The aim is to find the share of Ti replaced by Hf at which the mean nearest-neighbour distance of TiO2 (rutile) reaches 1.9583 Å, within 0.0030 Å. Calculations with r2SCAN+D3(BJ) in the unnamed code are used. Calculations are available only at 0, 25, 50, 75 and 100 %.

The run at 100 % comes first and gives 2.0821 Å. With the value of the first run too high at the extreme setting, the search can proceed in one direction only. It continues with 50 %, giving 1.9658 Å. The step was too small. Going further, to 25 %, gives 1.9582 Å. This lies within the tolerance, and the search is complete.